Among 14 crystals that contain selenium, I looked for one with a density of 5.57 g/cm³ within 0.10 g/cm³, calculating the density with LDA in CP2K 2026.2 for one candidate at a time. The mean atomic mass of each candidate is already known and is listed in the table below.

| candidate | structure | mean atomic mass (u) |
|---|---|---|
| Zn3Se2S | Imm2 | 64.36 |
| Cd2TeSe | R3m | 107.85 |
| Sb2Te2Se | R3m | 115.54 |
| Mg2SeS | Cm | 39.91 |
| Cr2SeI2O | Pmm2 | 75.46 |
| ZnHgSeS | Pmm2 | 94.25 |
| GeSnTeSe | Pmm2 | 99.48 |
| Zn3HgSe4 | R3m | 89.08 |
| Ge3SeS2 | P2/m | 60.16 |
| In2Sb2Te3Se3 | R3m | 109.29 |
| GaInSe2 | P-6m2 | 85.62 |
| Ge2Pb3Se5 | R-3m | 116.17 |
| Ga2Tl2Se3S | P3m1 | 102.15 |
| Bi2AsSeCl | I-4m2 | 121.46 |

For crystals that contain selenium, previous results indicate that the density is mostly higher when the mean atomic mass is higher. This guided my selection.

I started the search with Mg2SeS, whose density came out as 2.75 g/cm³. The result lies below the target, which calls for a higher mean atomic mass. I took ZnHgSeS, at 94.25 u, and its calculation gave 6.77 g/cm³. Drawing a straight line through the two most recent points, I expect the target at a mean atomic mass of roughly 78.03 u. I therefore calculated Cr2SeI2O, whose mean atomic mass of 75.46 u is the closest left, and obtained 5.57 g/cm³. With this result inside the tolerance, I identified this crystal as the one sought.